Setting the volume per atom of Pt4Si3Ge (Pm) by adjusting the biaxial strain in the (001) plane

The task is to find the biaxial strain in the (001) plane that brings the volume per atom of Pt4Si3Ge (Pm) to 15.04 Å³ within 0.02 Å³. I use PET-OMAD-S in UPET for each run. The settings available to me are -1, -0.5, 0, +0.5 and +1 %, and nothing in between.

A first run at 0 % yields 15.19 Å³.

So far the value is too high. From physics, stretching a crystal usually gives it more volume. I therefore continue with -1 %, and the result is 15.04 Å³. With this I have met the target of 15.04 Å³ after two runs.